The target was a net spin moment per atom of 0.804 μB, within 0.060 μB, and the candidates were 11 films that contain manganese. I calculated them one at a time with PBEsol in GPAW 26.7.0.

The mean nearest-neighbour distance of each candidate was already known from earlier calculations:

| candidate | crystal structure | film | mean nearest-neighbour distance (Å) |
|---|---|---|---|
| Mn3BiSb2(10-10) | – | 10 Å, Bi at the surface | 2.687 |
| MnMo(010) | Cmmm | 12.7 Å | 2.542 |
| Mn2Co2SiGe(11-20) | P-6m2 | 4.0 Å | 2.427 |
| MnP(100) | Pnma | 10.3 Å | 2.259 |
| MnAlGe(100) | P4/nmm | 3.8 Å | 2.492 |
| Mn3Cd2Te5(110) | – | 10 Å, Cd at the surface | 2.765 |
| MnPt(101) | P4/mmm | 8.9 Å | 2.624 |
| TaMn2Al(110) | Heusler | 4.2 Å | 2.443 |
| MnSe(001) | rock salt | 7.9 Å | 2.601 |
| Mn2GaB(010) | Pmn2_1 | 6.5 Å | 2.095 |
| MnRh2Sn(110) | Heusler | 4.4 Å | 2.596 |

Among films that contain manganese, earlier results showed mean nearest-neighbour distance and net spin moment per atom mostly rising together: a larger mean nearest-neighbour distance usually meant a larger net spin moment per atom. This guided the choice. The search began with MnAlGe(100), for which I got 0.963 μB. That was too high, so I took a crystal with a smaller mean nearest-neighbour distance next: Mn2Co2SiGe(11-20), with a mean nearest-neighbour distance of 2.427 Å. It gave 1.186 μB. The step to Mn2Co2SiGe(11-20) led away from the target, against expectation, so the mean nearest-neighbour distance did not tell the whole story. The search continued. Since the value was too high, I went for MnP(100), with a smaller mean nearest-neighbour distance of 2.259 Å. It came out at 0.771 μB. The result was within the tolerance, so the search among the crystals ended here after three runs.